Which of 11 films that contain lead reaches a minimum direct gap of 4.5 eV, within 0.1 eV? PBEsol calculations in GPAW 26.7.0 test one candidate at a time.

Earlier calculations give the mean nearest-neighbour distance of each candidate:

| candidate | crystal structure | film | mean nearest-neighbour distance (Å) |
|---|---|---|---|
| CdPbSeS(11-20) | R3m | 4.0 Å | 2.5697 |
| PbF2(001) | Pnma | 15.3 Å | 2.3762 |
| BaSn2PbS4(010) | – | 12 Å, Pb at the surface | 2.6406 |
| PbCl2(110) | fluorite | 7.3 Å | 2.9091 |
| CdPb2SeS2(10-10) | P-3m1 | 3.6 Å | 2.5900 |
| Pb3Te2Se(10-10) | P-3m1 | 7.7 Å | 2.9536 |
| PbSe(001) | rock salt | 6.2 Å | 2.7903 |
| CdPbTeSe(11-20) | P3m1 | 6.9 Å | 2.7033 |
| SnPb5Se6(010) | C2/m | 12.9 Å | 2.8511 |
| SnPbSeS(11-20) | P3m1 | 4.1 Å | 2.6794 |
| PbTe(010) | NiAs type | 7.7 Å | 3.0570 |

Among films that contain lead, those whose mean nearest-neighbour distance is larger have mostly shown a smaller minimum direct gap in earlier results. The search uses this as a guide. First candidate: PbTe(010), with a minimum direct gap of 0.5 eV. The result is too low. Next comes PbF2(001), whose mean nearest-neighbour distance is smaller (2.3762 Å). It gives 4.5 eV. With this result the search has found its crystal, after two runs.